# Finding the strain along [0001] under uniaxial stress that gives ZrS2 (CdI2 type) the wanted volume per atom

We looked for the strain along [0001] under uniaxial stress at which the volume per atom of ZrS2 (CdI2 type) comes to 23.12 Å³, give or take 0.02 Å³. All runs were done with HSE06+D3 in VASP. We only have calculations at -1.5, -1, -0.5 and 0 %, so those are the settings to choose from.

We start at 0 %, which gives 23.23 Å³.

The value so far is too high. Since stretching a crystal usually gives it more volume, the next setting to try is −1 %, which gives 23.01 Å³.

Drawing a straight line through the last two results puts the target near −0.50 %. The nearest setting we can use is −0.5 %, with a result of 23.12 Å³.

This is close enough to the target of 23.12 Å³, and the search ends after three runs.